The task was to set the pressure so that La2AlRuO6 (P4/mmm) had a mean nearest-neighbour distance of 2.0573 Å, within 0.0007 Å. Calculations with CHGNet 0.3.0 in the chgnet package answered it. Runs were possible only at 0, 1.5, 3 and 4.5 GPa.

First we tried 0 GPa. That gave 2.0722 Å. Pressure usually brings the atoms closer together. The value so far was too high, so this fixed the side to search. We ran 1.5 GPa and obtained 2.0658 Å. A straight line through the last two runs reached the target at about 3.5 GPa. The nearest available setting was 3 GPa. It gave 2.0625 Å. We drew a straight line through the last two results. It hit the target near 5.4 GPa. We ran the closest setting, 4.5 GPa, and got 2.0576 Å. The target was 2.0573 Å, and this result fell within the tolerance. The search ended.